Screening of crystals of space group C2/m for a chosen value of the minimum direct gap

Using VASP at the PBEsol level, I search 10 crystals of space group C2/m for a minimum direct gap of 4.92 eV, with a tolerance of 0.10 eV, calculating one candidate at a time. Earlier calculations give the formation energy for each candidate, as summarised below.

```
candidate   formation energy (eV/atom)
In2O3                            -1.60
Li2TaNbO6                        -2.68
LiCu7O4                          -0.59
Zn3SiGe2N6                       -0.13
TiMoN2O2                         -1.62
Sr3CdF8                          -3.50
Mg2ZnHg3O6                       -1.35
Sc2Ti2O7                         -3.38
Ca3PbO4                          -2.54
Sr2MgTeO6                        -2.44
```

In earlier results for crystals of space group C2/m, candidates with a higher formation energy mostly showed a smaller minimum direct gap. I choose the next candidate accordingly. A first calculation for Sc2Ti2O7 yields 3.81 eV. Since the value is too low, the next candidate should have a lower formation energy. I take Sr3CdF8 (-3.50 eV/atom), which yields 4.98 eV. This crystal is the one sought, as its value is close enough to 4.92 eV to meet the tolerance.